We wish to identify which of 9 crystals that contain sulfur comes within 0.70 GPa of a shear modulus of 23.33 GPa. Each candidate is calculated separately in MACE with MACE-MPA-0+D3(BJ).

Earlier calculations have already given the formation energy of every candidate. These values are collected in the following table.

| candidate | structure | formation energy (eV/atom) |
|---|---|---|
| HfSn3S8 | C2/m | -0.82 |
| In2CdSe2S2 | C2 | -0.62 |
| ZrTiSn2S8 | P2 | -0.98 |
| Zr2SeS3 | P-3m1 | -1.57 |
| Zn2Ag4Si2S5O3 | P1 | -0.92 |
| Mg3Cd3Se5S | P3m1 | -0.93 |
| Lu4SO5 | C2 | -3.54 |
| KYS2 | R-3m | -2.04 |
| HgSbS3 | P-1 | -0.08 |

Earlier results for crystals that contain sulfur show that those with a higher formation energy mostly have a lower shear modulus. We use this trend to guide our choice.

1. We begin with HgSbS3. Its shear modulus comes out as 12.67 GPa.
2. The result falls short of the target. Following the rule of thumb, we move to a lower formation energy and calculate ZrTiSn2S8, whose formation energy is -0.98 eV/atom. The result is 23.17 GPa.

The result for ZrTiSn2S8, 23.17 GPa, is close enough to the target of 23.33 GPa. In total, two runs were needed.